**Searching crystals of space group P-6m2 for a given density**

Which of 9 crystals of space group P-6m2 has a density of 9.80 g/cm³, to within 0.30 g/cm³? The density is calculated with SCAN in VASP 6.6.1, one candidate at a time. The mean atomic mass of each candidate is already known and is listed below.

| candidate | mean atomic mass (u) |
|---|---|
| InAlN2 | 42.5 |
| MgTi4InC2 | 44.3 |
| Ti4AlInC2 | 44.7 |
| Ta4VN5 | 84.5 |
| SiGe3 | 61.5 |
| Li2CdPb | 83.4 |
| Co3Pd | 70.8 |
| Fe7Ru | 61.5 |
| TaCo6Mo | 78.8 |

Earlier results suggest a rule for crystals of space group P-6m2. Those with a higher mean atomic mass mostly show a higher density, and the next candidate is picked accordingly.

TaCo6Mo is calculated first and gives 11.61 g/cm³. Above the target, so the search moves to a lower mean atomic mass. Co3Pd, with 70.8 u, gives 9.96 g/cm³. Co3Pd gives 9.96 g/cm³, close enough to 9.80 g/cm³, after two runs in all.